Picking a crystal with a given elastic constant C33 from crystals of space group I4_1/amd that contain oxygen

Goal: among 13 crystals of space group I4_1/amd that contain oxygen, find one whose elastic constant C33 is 305 GPa, allowing 10 GPa either way. We run PET-OMAD-S in UPET for one candidate at a time.

We start from the mean nearest-neighbour distance of the candidates, which earlier calculations have already provided.

| candidate | mean nearest-neighbour distance (Å) |
|---|---|
| LaPO4 | 1.703 |
| SrCu2O2 | 1.949 |
| ZrTiO4 | 1.847 |
| ZrSiO4 | 1.715 |
| SnO2 | 2.062 |
| LuAsO4 | 1.817 |
| LuPO4 | 1.672 |
| CaWO4 | 1.878 |
| ScAsO4 | 1.791 |
| ScPO4 | 1.649 |
| HfSiO4 | 1.711 |
| HfO2 | 2.047 |
| TiO2 | 1.926 |

In earlier results for crystals of space group I4_1/amd that contain oxygen, the crystals with a lower elastic constant C33 were mostly the ones with a larger mean nearest-neighbour distance, so we use the mean nearest-neighbour distance to guide the search. We start with HfO2, which gives 227 GPa. That is too low. The next candidate, SrCu2O2, has a smaller mean nearest-neighbour distance (1.949 Å) and gives 203 GPa. The result for SrCu2O2 went the wrong way, so the mean nearest-neighbour distance alone does not decide it. We continue with the search. To bring the value up, we choose a crystal with a smaller mean nearest-neighbour distance, namely LuAsO4 (1.817 Å). The result is 312 GPa. So this crystal matches within the tolerance, and the search stops here.